A crystal of required effective hole mass, sought among crystals that contain selenium

The 9 crystals that contain selenium considered here are calculated one at a time with optB88-vdW in CP2K, until one gives an effective hole mass of 0.126 mₑ within 0.030 mₑ. All structures used here had first been relaxed with PBE+D3(BJ). Values of the band gap from earlier calculations are given for each candidate in the table below.

```
candidate  structure  band gap (eV)
Sn4Se3S5          Cm          0.705
GaInSe2       P6_3mc          0.331
WMoTe2Se2       P3m1          0.663
In4SeS3         P3m1          0.554
Mo2SeS3       P2_1/m          0.712
WMoTeSe3      Pmn2_1          0.731
In6TeSe4S         Cm          0.601
In3Se2S           Cm          0.355
Mo4SeS7         P3m1          0.592
```

Within crystals that contain selenium, earlier work shows that a larger effective hole mass is mostly found together with a larger band gap, and candidates are chosen accordingly.

The first candidate is In4SeS3, with an effective hole mass of 0.193 mₑ. The result exceeds the target. The next candidate is therefore In3Se2S, whose band gap is smaller at 0.355 eV, and it yields 0.124 mₑ. That result is within the tolerance, and this crystal is therefore the one sought.